At which biaxial strain in the (001) plane does the mean nearest-neighbour distance of InCuSe2 (P-4m2) reach 2.499 Å, within 0.001 Å? We answered this with calculations using PET-OMat-S in UPET. The available runs are restricted to -2, -1, 0, +1 and +2 %, and intermediate settings were not computed.

We started at +2 %, which gives 2.510 Å. So far the result is too high. Because stretching a crystal usually moves its atoms apart, the search continued with 0 % and obtained 2.497 Å. With the target between the values at 0 % and +2 %, we tried +1 %, between the two, which yields 2.503 Å. Since the target of 2.499 Å lies between the results for 0 % and +1 %, which are neighbours among the available settings, and neither is within the tolerance, the search finds no suitable setting. The best is 0 % with 2.497 Å. A straight line through both results meets the target near +0.3 %.